## Search over share of Ta replaced by Nb for a chosen band gap of TaNO (C2/m)

The question was at which share of Ta replaced by Nb the band gap of TaNO (C2/m) would be 3.518 eV, with a tolerance of 0.030 eV. It was answered by runs with HSE06@PBE in GPAW 26.7.0. Structural relaxation had been carried out earlier with a different method, PBEsol. At no setting other than 0, 25, 75 and 100 % was a run possible.

A first calculation at 100 % yielded 3.013 eV. The value from the first run was too low, and that run had already used a setting at the limit of the range. This left settings on one side only. The run with 75 % gave 3.142 eV. The straight line through the two most recent results crossed the target near 2 %. At 0 %, the nearest available setting, the result was 3.582 eV. The target lay between the results at 0 % and 75 %, so 25 %, between the two, was tried next. It gave 3.428 eV. No setting met the tolerance. The target of 3.518 eV fell between the results for the neighbouring settings 0 % and 25 %, yet both missed it. 0 % came closest, at 3.582 eV. Linear interpolation between the two placed the target at about 10 %.

Each of the runs described above appears in the table below, in the order in which it was made.

| share replaced (%) | band gap (eV) |
|---|---|
| 100 | 3.013 |
| 75 | 3.142 |
| 0 | 3.582 |
| 25 | 3.428 |